Target: transverse speed of sound = 1.6 km/s ± 0.2 km/s. Candidates: 9 crystals of two elements. Method: r2SCAN+rVV10 in VASP, one candidate per run.

Values of mean atomic mass, already known for all candidates, are as follows.

| candidate | structure | mean atomic mass (u) |
|---|---|---|
| HgSe | wurtzite | 140 |
| ZrNi3 | Cu3Au type | 67 |
| Si7Pb | I-42m | 50 |
| TlI | CsCl type | 166 |
| Ni3Ge | Cu3Au type | 62 |
| YBi | rock salt | 149 |
| ScN | rock salt | 29 |
| ZrC | rock salt | 52 |
| ZnO | rock salt | 41 |

In earlier results for crystals of two elements, the transverse speed of sound mostly falls as the mean atomic mass rises: a higher mean atomic mass goes with a lower transverse speed of sound. The candidates are chosen accordingly. Starting with HgSe, the calculated transverse speed of sound is 1.2 km/s. The value is below the target, which calls for a lower mean atomic mass. Ni3Ge, at 62 u, gives 3.3 km/s. The value is above the target, which calls for a higher mean atomic mass. ZrNi3, at 67 u, gives 2.8 km/s. Search for 1.6 km/s: closed without a match. The mean atomic mass sought lies between 67 u and 140 u, as inferred from the results so far and from the search rule. No remaining candidate lies in that interval. Best result: 1.2 km/s, for HgSe.